Using PET-OMat-S in UPET, I searched for the pressure at which the density of BaTi3O6 (P4/mmm) equals 5.121 g/cm³, within a tolerance of 0.020 g/cm³. The calculations can only be carried out at 0, 3, 6 and 12 GPa, so the answer is limited to these settings.

The calculation at 6 GPa, the first of the series, gave 5.287 g/cm³.
With the result too high, I relied on the fact that pressure raises the density. That points towards 0 GPa, which gave 5.122 g/cm³.
As this is within the tolerance, no further runs were needed. The search took two runs in total.